The question was which of 8 crystals with the zinc-blende structure that contain selenium had a bulk modulus of 65.9 GPa, within 1.0 GPa. It was answered by PBEsol calculations in GPAW 26.7.0, one candidate after another. Before the search, the mean nearest-neighbour distance of each candidate was already known from earlier calculations:

\begin{tabular}{lr}
\hline
candidate & mean nearest-neighbour distance (Å) \\
\hline
CuSe & 2.3429 \\
HgSe & 2.6617 \\
BeSe & 2.2266 \\
YSe & 2.7302 \\
MgSe & 2.5705 \\
NiSe & 2.2736 \\
ZnSe & 2.4402 \\
AgSe & 2.5302 \\
\hline
\end{tabular}

For crystals with the zinc-blende structure that contain selenium, earlier results indicated that the bulk modulus is mostly lower where the mean nearest-neighbour distance is larger. This was used to pick candidates.

1. The search began with HgSe, whose bulk modulus came out as 51.5 GPa.
2. The result was below the target, and the next candidate was chosen with a smaller mean nearest-neighbour distance. This was AgSe (2.5302 Å), which gave 63.1 GPa.
3. From the last two results, a straight line pointed to a mean nearest-neighbour distance of about 2.4985 Å. The remaining crystal closest to this was ZnSe, with 2.4402 Å. Its result was 65.4 GPa.

This crystal satisfied the target within the tolerance, and no further candidates were checked.